# Exercise: setting the volume per atom of LaLuRu6Si4 (P6/mmm) by changing the pressure

At which pressure does the volume per atom of LaLuRu6Si4 (P6/mmm) reach 15.52 Å³, within 0.02 Å³? We answer this with PET-OMAD-S calculations in UPET. The settings you can choose from are 0, 1.5, 3 and 4.5 GPa, and nothing in between can be run.

Our first run is at 0 GPa. The result is 15.90 Å³. At this point the result is too high, and pressure lowers the volume per atom. The search therefore continues with 3 GPa, which yields 15.65 Å³. Fitting a straight line through the last two runs gives about 4.6 GPa for the target. The next run is therefore at 4.5 GPa, the nearest available setting, and gives 15.53 Å³. The result is within the tolerance, and the search is finished after three runs.

All runs so far are summarised below, listed in the order in which they were made.

| pressure (GPa) | volume per atom (Å³) |
|---|---|
| 0 | 15.90 |
| 3 | 15.65 |
| 4.5 | 15.53 |